I search 14 crystals that contain lanthanum for a band gap of 3.743 eV, within 0.100 eV, calculating each candidate in turn with LDA in FLEUR. The geometries come from a prior relaxation carried out with PBE.

Below, each candidate is listed with its mean atomic mass, which I already have.

| candidate | structure | mean atomic mass (u) |
|---|---|---|
| La2CuO4 | I4/mmm | 57.9 |
| La2O3 | P-3m1 | 65.2 |
| LaAl3Hg | I4mm | 84.1 |
| LaAlO3 | Imma | 42.8 |
| LaLuAl2O6 | Imm2 | 46.4 |
| LaAs | rock salt | 106.9 |
| LaAl2BiO6 | P-3m1 | 49.8 |
| LaAlO3 | P3m1 | 42.8 |
| La2PN | R-3m | 80.7 |
| Li3LaAsP | P3m1 | 44.3 |
| LaAl2BiO6 | P4/nbm | 49.8 |
| LaAlO3 | I4/mcm | 42.8 |
| LaNiAg | P-62m | 101.8 |
| La2TiSnO6 | R-3 | 54.0 |

Earlier results for crystals that contain lanthanum show that those with a higher mean atomic mass mostly have a smaller value of band gap. I use this to choose the next candidate.

The first candidate is La2TiSnO6, with a band gap of 1.371 eV. Too low, so I move to a lower mean atomic mass and pick LaAlO3 (Imma) (42.8 u). The result is 3.719 eV. The result lies within the tolerance, so this crystal is the one sought.